### Screening crystals that contain tellurium by effective electron mass

An effective electron mass of 0.09 mₑ is wanted, within 0.01 mₑ. The candidates are 10 crystals that contain tellurium. Each is calculated in turn, with r2SCAN+rVV10 in VASP. For the structures, an earlier relaxation with PBE was used. The minimum direct gap of each candidate is known from earlier calculations. The values are listed below.

```
candidate	minimum direct gap (eV)
Mg3CdTe3S (Pmm2)	1.95
MgCd2Te2Se (P3m1)	0.92
BeCd2Te2Se (P3m1)	0.95
K2TeBr6 (Fm-3m)	2.41
Mg3TeSeS (P3m1)	1.93
CdPb3Te3S (Pmm2)	1.03
Cd2TeS (Cm)	0.81
Zn3CdTe3S (Pmm2)	0.97
ZnCd2Te2Se (P3m1)	0.82
CdPbTe2 (P3m1)	1.56
```

Earlier results are available for crystals that contain tellurium. They show that those with a larger minimum direct gap mostly have a larger effective electron mass, and the candidates are chosen accordingly. For K2TeBr6, taken first, an effective electron mass of 0.42 mₑ is found. Too high a value is found. Next comes Zn3CdTe3S, whose minimum direct gap is smaller, at 0.97 eV. The result is 0.12 mₑ. From a straight line through the last two results, about 0.83 eV is expected for the minimum direct gap. ZnCd2Te2Se is nearest among those left, with 0.82 eV. It gives 0.09 mₑ. With this crystal, the search is complete after three runs.